**Finding a target density among crystals that contain cobalt**

The task was to find a crystal with a density of 8.63 g/cm³, within 0.20 g/cm³, among 10 crystals that contain cobalt. Calculations used PET-OMat-S in UPET 0.3.1, one crystal after another.

The mean atomic mass did not need calculating. It was known for all candidates, as follows.

| candidate | structure | mean atomic mass (u) |
|---|---|---|
| CoNi2 | C2/m | 58.77 |
| Co3Cu3Bi2 | Amm2 | 98.17 |
| CoNiMo | P3m1 | 71.19 |
| Co2NiPt | C2/m | 92.91 |
| Co3NiSi8 | Cmmm | 38.35 |
| Ti2VCo2Ge | P-6m2 | 56.20 |
| Fe2CoPd5 | P4/mmm | 87.84 |
| Al2Co | I4/mmm | 37.63 |
| Li2CoRhO4 | C2/m | 29.96 |
| Fe3Co3Ni2 | P2/m | 57.72 |

We relied on a trend seen in crystals that contain cobalt. Where the mean atomic mass was higher, the density was mostly higher too. The next candidate was picked on that basis. We started with Li2CoRhO4. It gave 5.58 g/cm³. Below the target. A crystal with a higher mean atomic mass was needed. We took Fe3Co3Ni2 (57.72 u), which gave 8.59 g/cm³. This was the one. It met the target of 8.63 g/cm³, and the search ended after two runs.